We searched 12 sheets that contain sulfur for one with an ionisation energy of 6.16 eV, to within 0.08 eV. Candidates were calculated one after the other with r2SCAN+D3(BJ)-ATM in the unnamed code.

Below, the candidates are listed together with their band gap from earlier calculations.

```
candidate          form  band gap (eV)
MoSeS          3 layers          1.216
TiS3       single layer          0.529
AlHSO      single layer          4.075
CaBiS2F    single layer          0.997
WS2        single layer          1.964
SnS2           2 layers          1.923
MoS2       single layer          1.750
ZrHfSn2S8      2 layers          1.610
NbReMoS6   single layer          1.212
HfTeS      single layer          0.227
GaS            2 layers          2.396
W2SeS3         2 layers          1.564
```

In earlier results for sheets that contain sulfur, the band gap and the ionisation energy mostly rise together, so that a larger band gap goes with a higher ionisation energy. We use this to pick candidates.

1. The search begins with W2SeS3. Its ionisation energy is 5.69 eV.
2. Since the result is too low, we moved to a larger band gap and calculated GaS (2.396 eV), obtaining 6.17 eV.

With this result, the crystal is identified after two runs.